**Target formation energy among crystals that contain phosphorus**

Target: a formation energy of −0.0818 eV/atom, within 0.0100 eV/atom, among 9 crystals that contain phosphorus. Each candidate is calculated in turn with AM05 in SIESTA 5.4.2.

Known values of the mean atomic mass for the candidates:

| candidate | structure | mean atomic mass (u) |
|---|---|---|
| Ga2PN | P3m1 | 46 |
| CsPH2O4 | P2_1/m | 29 |
| Bi2P2Te2S | P2/m | 110 |
| Rb2Au6P2IBr | P3m1 | 135 |
| MgGeP2 | P3m1 | 40 |
| In4As2PN | P1 | 82 |
| TaP4 | P4/mmm | 61 |
| Bi4P4Te3S3 | P2/m | 103 |
| GaAu5P | P4/mmm | 155 |

The choice is guided by earlier results for crystals that contain phosphorus: where the mean atomic mass is higher, the formation energy is mostly higher as well.

The search begins with Bi4P4Te3S3, at 0.0990 eV/atom.

Too high, so we move to a lower mean atomic mass: TaP4, with 61 u, gives −0.2752 eV/atom.

The last two results, joined by a straight line, point to a mean atomic mass of about 83 u. The nearest candidate left is In4As2PN (82 u), which gives −0.0811 eV/atom.

This lies within tolerance, so this crystal is the one sought.